Setting the biaxial strain in its plane to hit a target band gap for GaTlS2 (single layer)

I looked for the biaxial strain in its plane at which GaTlS2 (single layer) has a band gap of 1.11 eV, within 0.01 eV. The runs used PBEsol in VASP 6.6.1. The calculations can only be done at -1, 0, +1 and +2 %, so those are the values to pick from.

The starting point was 0 %, which gave 1.17 eV. That was above the target, and one run can't show the direction. A second run at +1 % gave 1.14 eV. A straight line through the last two runs reaches the target at about +2.0 %. The nearest available setting is +2 %. It gave 1.11 eV. This lies within the tolerance of the target. The search took three runs.